## Screening of crystals of space group Pm by volume per atom

Among 11 crystals of space group Pm, a crystal with a volume per atom of 15.1 Å³, within 0.5 Å³, is sought. Calculations with LDA in SIESTA are carried out for one candidate after another. The following table gives the known mean atomic mass of each candidate.

```
candidate,mean atomic mass (u)
Zn5HgSe6,83
ZrHfTe2S2,98
ReW2MoTe8,139
Nb2Bi2TeSe7,107
Ni3PtSi4,60
NiPdSiGe,66
Ir4SiGe3,127
HfTiMo2N2,74
Hf3NiSi4,88
CoPtSi2,78
CoPd2PtSi4,72
```

In the earlier results for crystals of space group Pm, the volume per atom was mostly larger for crystals whose mean atomic mass is higher. This trend guided the order in which candidates were examined.

The calculation for the first candidate, HfTiMo2N2, yields 12.3 Å³. The last value lies below the target. Moving to a higher mean atomic mass, Hf3NiSi4 (88 u) is calculated, and 15.4 Å³ is obtained. The target 15.1 Å³ is thereby met, so this crystal was taken as the one looked for.